To determine at which thickness of a film with (11-20) faces the ionisation energy of B2PN (P3m1) comes to 4.98 eV (within 0.04 eV), we performed a series of r2SCAN calculations with VASP 6.6.1. The geometries were taken from earlier relaxations performed with PBEsol. Runs can be carried out only at 5.8, 7.2, 8.6 and 10.1 Å, with no intermediate settings.

The first run, at 8.6 Å, gives 4.79 eV. The result lies below the target. Because the direction of change is not yet known, a second run at 5.8 Å was performed, which gives 5.42 eV.

Since the target falls between the values at 5.8 Å and 8.6 Å, we chose 7.2 Å, which lies in between, and obtained 5.00 eV. This value is within the tolerance, so the search ends after three runs.

Each of the runs mentioned above appears in the table below, which preserves the order of execution.

| thickness (Å) | ionisation energy (eV) |
|---|---|
| 8.6 | 4.79 |
| 5.8 | 5.42 |
| 7.2 | 5.00 |